**Finding a crystal with a set density of states near the Fermi level among crystals that contain titanium**

Among 8 crystals that contain titanium, we looked for a density of states near the Fermi level of 0.307 states/eV per atom to within 0.030 states/eV per atom, calculating one candidate at a time with AM05 in VASP. Values of volume per atom for all candidates were available from earlier calculations:

| candidate | volume per atom (Å³) |
|---|---|
| Ti2Al (P6_3/mmc) | 16.09 |
| TiTaCN (R3m) | 10.20 |
| Ti3VWC5 (R3m) | 9.68 |
| TiNbAl2Cu4 (P4/mmm) | 13.49 |
| TiGe (NiAs type) | 17.36 |
| TiCo2Mo (Cmmm) | 12.44 |
| TiAlCuRh (F-43m) | 13.63 |
| TiAl2 (Cmmm) | 15.55 |

The choice followed earlier results for crystals that contain titanium, in which a larger volume per atom was mostly accompanied by a higher density of states near the Fermi level. A first calculation for Ti2Al gave 1.131 states/eV per atom. This was too high, so a crystal with a smaller volume per atom came next: TiTaCN, whose volume per atom is 10.20 Å³. It gave 0.327 states/eV per atom. That matched the target of 0.307 states/eV per atom, and no further crystals were checked.